At which strain along [0001] under uniaxial stress does the minimum direct gap of Si7Ge (R3m) reach 1.326 eV, within 0.020 eV? Calculations with PBEsol in VASP 6.6.1 answer this. The data set covers -1.5, 0, +1.5 and +3 % and no other settings.

The search begins at 0 %, with a result of 1.252 eV. Too low. A single run gives no direction, so we try +3 %. The result is 1.394 eV. A straight line through the last two runs reaches the target at about +1.6 %. The nearest available setting is +1.5 %. It gives 1.332 eV. The target is met within the tolerance. The search ends after three runs.